**Search among films that contain lead for a crystal with a specified minimum direct gap**

Among 13 films that contain lead, the aim was to find one with a minimum direct gap of 2.7 eV within 0.1 eV. The minimum direct gap was calculated for one candidate at a time with PBE in VASP. Earlier calculations had given the mean nearest-neighbour distance of every candidate. These values are collected in the following table.

```
candidate,crystal structure,film,mean nearest-neighbour distance (Å)
Pb3SeS2(110),I4/mmm,6.1 Å,2.758
Pb2O3(010),P2_1/c,5.8 Å,2.150
SnPb2SeS2(010),Cm,8.5 Å,2.735
Cs2PbCl6(111),Fm-3m,6.3 Å,2.816
SnPbTeSe(11-20),R3m,6.7 Å,2.816
PbCO3(010),Pnma,7.9 Å,1.530
Sn2Pb3SeS4(11-20),R3m,4.2 Å,2.689
Pb3Se2S(001),Immm,19.6 Å,2.964
PbSb2O6(11-20),P-31m,5.4 Å,1.990
Pb2TeSe(11-20),R-3m,4.5 Å,2.912
PbS(001),rock salt,18.0 Å,2.788
Sn4PbSe5(100),I4/mmm,4.3 Å,2.796
SnPbTeS(100),Pmmn,8.7 Å,2.760
```

Earlier results for films that contain lead showed that those with a larger mean nearest-neighbour distance mostly had a smaller minimum direct gap. This guided the choice of candidates.

For SnPbTeSe(11-20), the first crystal calculated, the result was 0.8 eV. The next candidate, PbSb2O6(11-20), was chosen for its smaller mean nearest-neighbour distance of 1.990 Å, because the previous value was too low. It gave 2.6 eV. This value agreed with the target of 2.7 eV within the tolerance, and the crystal was taken as the one sought.